## Bi2TeSe2 (single layer): reaching a target band gap by varying the share of Bi replaced by Sb

The question here is at which share of Bi replaced by Sb the band gap of Bi2TeSe2 (single layer) comes to 0.90 eV, to within 0.02 eV. Calculations with WC in SIESTA 5.4.2 are used to find it. Before these calculations, the structures were relaxed with a different method, PBE. The settings open to us are limited to 0, 25, 50, 75 and 100 %, so only these can be considered.

We start with 50 % and obtain 0.82 eV.

The value is below the target. With only one run we cannot yet tell the direction, so we try 25 % next, which gives 0.90 eV.

This value is close enough to the target, so the search is finished.